Debye temperature of AlP (zinc blende) as a function of share of P replaced by N

For AlP (zinc blende), the Debye temperature is to be brought to 692.9 K, within 20.0 K, by choice of share of P replaced by N. Each run is a calculation with PBEsol in VASP. The calculations are restricted to the settings 0, 25, 50, 75 and 100 %.

At 25 %, the first run yields 590.8 K. The value lies below the target. With only one run, the direction is unknown, so 0 % is tried next. It yields 534.5 K.

A straight line through the last two runs reaches the target at about 70 %. The nearest available setting is 75 %, which gives 747.8 K. Fitting a straight line to the last two runs gives roughly 56 %. The closest setting is 50 %, where the value is 624.4 K. Between 50 % and 75 % there is no further setting, and the target 692.9 K falls between their results. Neither is within the tolerance. The best available setting is 75 %, which gives 747.8 K. Interpolating linearly gives an estimate of about 64 %.

For reference, the runs are tabulated here in the order in which they were carried out.

| share replaced (%) | elastic Debye temperature (K) |
|---|---|
| 25 | 590.8 |
| 0 | 534.5 |
| 75 | 747.8 |
| 50 | 624.4 |